Calculations with PET-OMAD-S, run in UPET, are used to find the biaxial strain in the (001) plane that brings the in-plane stress of CoNi3Si8 (Pmmm) to 3.6 GPa, allowing 0.5 GPa either way. Only certain settings are open to the calculations here, namely -2, -1, +1 and +2 %.

The first run, at -1 %, gives -3.0 GPa. Because more stretching needs more tensile stress, a value that is too low points towards +1 %. Running that setting yields 2.7 GPa. The direction was right but the step too short, so the next run goes further, to +2 %, and yields 5.1 GPa. No available setting hits the target. The neighbouring settings +1 % and +2 % bracket 3.6 GPa, yet both miss it by more than the tolerance allows. The nearest result comes from +1 %, with 2.7 GPa. Interpolating linearly between them puts the target at roughly +1.4 %.